Finding a suitable density among crystals that contain silver

Among 15 crystals that contain silver, we look for one with a density of 10.90 g/cm³, within 0.30 g/cm³. The density is calculated with PBE+D3(BJ) using CP2K 2026.2, for one candidate after another.

The table below gives the known mean atomic mass of each candidate.

\begin{tabular}{lr}
\hline
candidate & mean atomic mass (u) \\
\hline
Sr2Ag2PbAs (P-6m2) & 112.18 \\
TlAg3 (Fm-3m) & 132.00 \\
AgAuF4 (I4/mcm) & 63.47 \\
AgAuICl (Pmm2) & 116.80 \\
Ag2Sn3 (P-3m1) & 114.37 \\
Cs2InAgBr6 (Fm-3m) & 96.79 \\
Li2AgHF2 (P-3m1) & 26.79 \\
Li7AgO4 (P-43m) & 18.37 \\
AgSe (zinc blende) & 93.42 \\
AlAgSeS (Cc) & 61.47 \\
CuAg5Bi2 (Pm) & 127.61 \\
LiAgTe (half-Heusler) & 80.80 \\
InAg3 (Cu3Au type) & 109.61 \\
Ag2Se (I4/mmm) & 98.24 \\
CuAgAu2Sn2 (Immm) & 133.80 \\
\hline
\end{tabular}

Among crystals that contain silver, earlier results show a general pattern: where the mean atomic mass is higher, the density is mostly higher as well. This helps guide the search.

First we calculate Ag2Se and obtain 7.72 g/cm³. Below the target: a higher mean atomic mass is needed, and CuAgAu2Sn2, at 133.80 u, gives 11.56 g/cm³. A straight line through the last two results puts the target at a mean atomic mass of about 127.69 u. Of the remaining candidates, CuAg5Bi2 comes nearest, with 127.61 u, and gives 10.88 g/cm³. That is close enough to 10.90 g/cm³, and the search ends with this crystal.